The aim is to find the thickness of a film with (110) faces giving GaAs (zinc blende) a minimum direct gap of 0.9 eV, accurate to 0.1 eV. Each run is a PBE calculation in VASP 6.6.1. The runs are restricted to 4.1, 8.2, 12.2 and 16.3 Å. No other settings can be used.

We start at 4.1 Å, which gives 1.7 eV.

The first setting tried sits at the edge of the range, and the result was too high. Only settings on one side are left to try. 12.2 Å comes next and yields 0.9 eV.

That is close enough to the target of 0.9 eV, and the search stops after two runs.